**A prescribed pressure for Pb (fcc) and the volume per atom required to reach it**

The aim is to find the volume per atom that brings the pressure of Pb (fcc) to 0.2 GPa, within 0.2 GPa. This is done by a sequence of calculations with r2SCAN0 in VASP. The settings open to calculation are restricted to 29.716, 30.323, 30.929 and 32.142 Å³.

A first calculation is made at 29.716 Å³, giving 0.8 GPa. The value obtained so far is too high. Since a smaller volume means a higher pressure, the next run is made at 30.929 Å³, which gives -1.2 GPa.

If the last two runs are joined by a straight line, the target is reached at about 30.08 Å³. The nearest setting that can be used is 30.323 Å³, where the value is -0.3 GPa. Between 29.716 Å³ and 30.323 Å³, which are adjacent among the available settings, the result passes through the target of 0.2 GPa. Neither setting, however, gives a value within the tolerance. The nearest value, -0.3 GPa, is found at 30.323 Å³, and a straight line between the two results meets the target at about 30.05 Å³.